This section describes a search among 11 crystals that contain lithium for one whose longitudinal speed of sound equals 4.49 km/s, within 0.10 km/s. Each candidate is calculated individually with PBEsol in SIESTA 5.4.2. For all candidates, the mean nearest-neighbour distance has already been calculated. The values are collected below.

```
candidate           mean nearest-neighbour distance (Å)
LiAg7 (Fm-3m)                                      2.85
Li2AlPd (F-43m)                                    2.63
SrLi2GeS4 (I-42m)                                  2.40
LiGa2AgSe4 (I-4)                                   2.47
LiPb (CsCl type)                                   3.05
Li6BrClO2 (P4/mmm)                                 2.11
LiCuAg (Imma)                                      2.63
Na3LiH4 (Pm-3m)                                    2.32
LiCuPd (Imma)                                      2.59
Li3VO4 (I-42m)                                     1.82
LiLuF4 (P2/c)                                      1.98
```

In earlier results for crystals that contain lithium, those with a larger mean nearest-neighbour distance have mostly shown a lower longitudinal speed of sound. The search makes use of this relation when selecting candidates.

Starting with LiCuPd, the result obtained is 5.00 km/s. Being above the target, this result points to a crystal with a larger mean nearest-neighbour distance. LiCuAg, whose mean nearest-neighbour distance is 2.63 Å, gives 4.51 km/s. This crystal meets the criterion, and no further candidates need to be examined.